# Setting the density of RbBiF6 (R-3) by biaxial strain in the (0001) plane

For RbBiF6 (R-3), the biaxial strain in the (0001) plane is varied until the density lies within 0.009 g/cm³ of 4.108 g/cm³. The density at each setting is calculated with MACE-MPA-0 in MACE 0.3.16. Runs are available only at 0, +1, +2 and +3 %.

We begin at +3 % and obtain 4.053 g/cm³. The last result is too low. Given that stretching a crystal usually lowers its density, the search continues with +2 %. The result there is 4.111 g/cm³. The value falls inside the tolerance, and the search ends here. The exact target of 4.108 g/cm³ would lie near +2.05 %, judging by interpolation between runs.